### Finding the right biaxial strain in the (100) plane for a chosen maximum zone-centre phonon frequency without LO shift in Cu2CN2 (I4/mmm)

At which biaxial strain in the (100) plane does the maximum zone-centre phonon frequency without LO shift of Cu2CN2 (I4/mmm) reach 1983.65 cm⁻¹, within 1.00 cm⁻¹? Calculations with PBEsol in VASP can answer this. Runs were possible at a fixed set of settings only. These were -2.25, -1.5, -0.75 and 0 %.

We start at 0 %. The result is 1973.29 cm⁻¹. The search began at an extreme setting. The result came out too low. Only settings on one side can raise it, so -0.75 % is next. The new value is 1979.65 cm⁻¹.

A straight line through the last two runs hits the target at about -1.22 %. The nearest available setting is -1.5 %. It gives 1986.46 cm⁻¹. No setting hits the target. -1.5 % and -0.75 % sit next to each other, and their results bracket 1983.65 cm⁻¹. Both miss by more than the tolerance allows. -1.5 % comes closest, at 1986.46 cm⁻¹. Drawing a straight line between them puts the target near -1.19 %.

The following table gathers the runs described above, in the order they were done.

| strain (%) | max. phonon at Γ, no LO shift (cm⁻¹) |
|---|---|
| 0 | 1973.29 |
| -0.75 | 1979.65 |
| -1.5 | 1986.46 |